### In search of the right biaxial strain in the (001) plane: the in-plane stress of MgCr4O8 (F-43m)

At which biaxial strain in the (001) plane does the in-plane stress of MgCr4O8 (F-43m) reach 1.75 GPa, within 0.20 GPa? Calculations with PBE in Quantum ESPRESSO are used to answer this question. Within this study, a crystal can be computed at -1, -0.5, +0.5 and +1 % only.

At −1 %, the starting point, the calculation returns −1.83 GPa.

It is well established that more stretching needs more tensile stress. As the current result was too low, the setting +0.5 % was the sensible next choice, and it returned 0.91 GPa.

Drawing a straight line through the last two points places the target near +0.96 %. The run is made at +1 %, the nearest possible setting, and returns 1.83 GPa.

This meets the target within the tolerance, and three runs were needed in all.